Which of 11 crystals of space group Imma has a maximum zone-centre phonon frequency without LO shift of 315.23 cm⁻¹, to within 20.00 cm⁻¹? The maximum zone-centre phonon frequency without LO shift is calculated with PET-OMat-S in UPET 0.3.1, one candidate at a time.

The table lists the volume per atom for each candidate, taken from earlier calculations.

| candidate | volume per atom (Å³) |
|---|---|
| Hf2SiN4 | 11.7 |
| ScMnCo | 13.8 |
| ZnInPt | 17.8 |
| HfVW | 17.3 |
| WSnS4 | 23.7 |
| MnFeAgO4 | 12.0 |
| MgAl2O4 | 9.6 |
| ZnGeH6 | 12.8 |
| Zr2SiN4 | 12.0 |
| ZnCoSiO4 | 10.1 |
| SrSnO3 | 13.8 |

Earlier results suggest a rule for crystals of space group Imma. Those with a larger volume per atom mostly show a lower maximum zone-centre phonon frequency without LO shift, and the next candidate is picked accordingly.

Hf2SiN4 is calculated first and gives 849.60 cm⁻¹.

Above the target, so the search moves to a larger volume per atom. HfVW, with 17.3 Å³, gives 317.48 cm⁻¹.

This crystal is the one sought. The search is complete after two runs.